Task: find the strain along [001] under uniaxial stress at which InAs (zinc blende) has a volume per atom of 28.23 Å³ (tolerance 0.01 Å³). Calculations are run with GFN1-xTB in tblite. Runs are possible only at the following settings: -2, -1, 0, +1 and +2 %.

Starting at 0 %, a value of 28.16 Å³ is found.

Result so far: too low. It is known that stretching a crystal usually gives it more volume. Accordingly, +2 % was run next and gave 28.23 Å³.

The result lies within the tolerance of the target, so the search was ended after two runs.